# Matching a specified minimum direct gap among crystals that contain gallium

Target: minimum direct gap of 4.60 eV, tolerance 0.20 eV. Candidates: 13 crystals that contain gallium. Method: RPBE. Program: GPAW. Calculations are made one candidate at a time. Atomic positions and cell parameters were taken from a preceding PBE relaxation.

Known values of mean atomic mass for all candidates:

| candidate | structure | mean atomic mass (u) |
|---|---|---|
| ScGaN2 | R3m | 35.67 |
| Al3GaS6 | R3 | 34.30 |
| AlGa2InSe6 | Cm | 75.51 |
| Al3GaO6 | R3 | 24.67 |
| ScAlGaInO6 | R3 | 35.25 |
| YGa3N4 | Pm | 44.26 |
| GaInP2 | P-4m2 | 61.62 |
| ScGaN2 | R-3m | 35.67 |
| GaPO4 | P3_121 | 27.45 |
| AlGa3O6 | Cm | 33.21 |
| AlGaIn4P6 | Pm | 61.82 |
| Ga3InN4 | Pm | 47.50 |
| Ga3InO6 | Cm | 42.00 |

Among crystals that contain gallium, a higher mean atomic mass has mostly gone with a smaller minimum direct gap in earlier results. The next candidate is chosen on this basis. Candidate 1: ScGaN2 (R3m). Calculated minimum direct gap: 2.24 eV. Since the value falls short of the target, the search moves to a lower mean atomic mass. Al3GaO6, at 24.67 u, gives 4.69 eV. The search is complete: the crystal sought has been identified after two runs.